We search 15 crystals that contain niobium for a formation energy of -2.91 eV/atom, within 0.09 eV/atom, running PBEsol in Quantum ESPRESSO 7.5 on a single candidate at each step. The following table gives the mean atomic mass of the candidates, known before the search.

| candidate | structure | mean atomic mass (u) |
|---|---|---|
| Na3LiNb4O12 | R3 | 32 |
| Ta2NbN3 | P3 | 83 |
| NbVO4 | P-42_1m | 35 |
| Nb6InTl | Pm-3 | 110 |
| Ti2NbVO8 | C2/m | 31 |
| TiTaNbVSe8 | P-1 | 84 |
| ZrNb7N8 | P2/m | 53 |
| NbTlPb2O6 | Amm2 | 81 |
| Y2Nb2SeSN4 | P-6m2 | 53 |
| TiNbCN | Cm | 42 |
| KNaNb2O6 | R3 | 34 |
| HfNbCN | P3m1 | 74 |
| Nb5Te4 | I4/m | 108 |
| Zr2Ta3NbN3 | Cm | 96 |
| TaNb2Cr3N6 | P31m | 51 |

Earlier results for crystals that contain niobium show that those with a higher mean atomic mass mostly have a higher formation energy. This guides the choice of the next candidate.

The first candidate is Ta2NbN3, with a formation energy of -1.37 eV/atom. Too high, so we turn to KNaNb2O6, whose mean atomic mass of 34 u is lower. It gives -2.59 eV/atom. This is too high, so the next candidate has a lower mean atomic mass: Ti2NbVO8, at 31 u. It gives -2.85 eV/atom. This crystal matches the target of -2.91 eV/atom, so no further candidate is needed.